## Setting the biaxial strain in the (001) plane to match a wanted mean nearest-neighbour distance for Ca2FeCuO4 (P4/mmm)

We want to find the biaxial strain in the (001) plane at which Ca2FeCuO4 (P4/mmm) has a mean nearest-neighbour distance of 2.0451 Å, give or take 0.0040 Å. The runs use PBEsol in VASP. Only the following settings are available for runs: 0, +1.2, +2.4 and +3.6 %.

Running at 0 % first, we obtain 2.0370 Å. The current result is too low. It is known that stretching a crystal usually moves its atoms apart, so the search continues with +1.2 %. This gives 2.0571 Å. No available setting meets the target. Neighbouring settings 0 % and +1.2 % bracket 2.0451 Å, yet both results fall outside the tolerance. Of the two, 0 % comes closest at 2.0370 Å, and linear interpolation puts the target near +0.5 %.